At which share of As replaced by Sb does the lattice parameter c of Al5GaAs6 (Pmm2) come to 5.9960 Å, within 0.0200 Å? r2SCAN calculations in VASP were used to find out. Only the settings 0, 33.3, 66.7, 83.3 and 100 % were available for runs.

A first calculation at 0 % returned 5.6700 Å. The search started from an end setting, where the value was found to be too low. This left settings on one side only. 66.7 % followed and yielded 5.9975 Å. The result met the target of 5.9960 Å within the tolerance, so no further runs were made. An interpolation between the runs put exactly 5.9960 Å at approximately 66.4 %.